Among 12 films that contain germanium, a crystal with a work function of 3.74 eV, within 0.05 eV, was sought. Candidates were calculated one after another with PBEsol in VASP 6.6.1. Before the search, the mean nearest-neighbour distance of each candidate was known from earlier calculations. The values were these.

| candidate | crystal structure | film | mean nearest-neighbour distance (Å) |
|---|---|---|---|
| WMoSi2Ge2(010) | – | 8 Å, Ge at the surface | 2.60 |
| Cu3Ge(100) | Pmmn | 4.2 Å | 2.56 |
| Ti2Ni2SiGe(100) | Pmn2_1 | 5.5 Å | 2.37 |
| W2Si3Ge(010) | Amm2 | 4.6 Å | 2.55 |
| RuGeO4(010) | Cmmm | 9.5 Å | 1.89 |
| PtIrSiGe(100) | Pmn2_1 | 3.6 Å | 2.38 |
| Ni2Ge(11-20) | P6_3/mmc | 7.9 Å | 2.35 |
| Ru2SiGe(100) | P2_1 | 14.3 Å | 2.42 |
| RhGe(001) | Pnma | 12.9 Å | 2.44 |
| Pt2SiGe(100) | Pmn2_1 | 5.4 Å | 2.41 |
| Hf2Ge(101) | I4/mcm | 8.2 Å | 2.74 |
| Ti2SiGe(010) | Cmmm | 8.6 Å | 2.61 |

The choice of candidates followed earlier results for films that contain germanium, in which a larger mean nearest-neighbour distance mostly came with a smaller work function.

The search started with WMoSi2Ge2(010), for which the result was 4.43 eV. A result that high called for a larger mean nearest-neighbour distance. The next candidate, Hf2Ge(101), with a mean nearest-neighbour distance of 2.74 Å, gave 3.63 eV. The value lay below the target. Ti2SiGe(010), with a smaller mean nearest-neighbour distance of 2.61 Å, was calculated next and gave 3.77 eV. This crystal was the one sought, and no further candidates were examined.